Finding a target maximum zone-centre phonon frequency without LO shift among crystals that contain potassium

We search 13 crystals that contain potassium for one whose maximum zone-centre phonon frequency without LO shift equals 672 cm⁻¹ within 30 cm⁻¹. Each candidate requires a calculation with r2SCAN, carried out in the unnamed code. The candidates and their known mean atomic mass are as follows.

```
candidate   structure  mean atomic mass (u)
KNa2AgO2         I4mm                 37.49
KNi2Se2        I4/mmm                 62.89
KLaRu2O6         Amm2                 47.61
K2GeAs2          Ibam                 60.13
K2SiF6          Fm-3m                 24.47
K2TaVO6        P4/mmm                 40.61
KSn2Cl5        I4/mcm                 56.72
K4CdAsP           R3m                 53.53
K2ICl          P4/mmm                 60.14
K2RhF6          P-3m1                 32.79
K2Na3I5        I4/mmm                 78.17
K2Na2GeSe4       Fddd                 56.97
KLiNb2O6          R3m                 32.78
```

Among crystals that contain potassium, a higher mean atomic mass has mostly been found together with a lower maximum zone-centre phonon frequency without LO shift in earlier results. The search makes use of this. The first candidate is KNa2AgO2, and its maximum zone-centre phonon frequency without LO shift comes out as 535 cm⁻¹. This is too low, so a crystal with a lower mean atomic mass is chosen next: KLiNb2O6, with a mean atomic mass of 32.78 u. It gives 928 cm⁻¹. From the last two results, a linear estimate places the target near a mean atomic mass of 35.85 u. K2RhF6, with 32.79 u, is the nearest candidate left and gives 586 cm⁻¹. The rule guiding the search and the values computed so far both point to a mean atomic mass from 32.78 u to 32.79 u. Every candidate not yet tried lies outside this interval. The search therefore ends after three runs, with K2RhF6 closest at 586 cm⁻¹.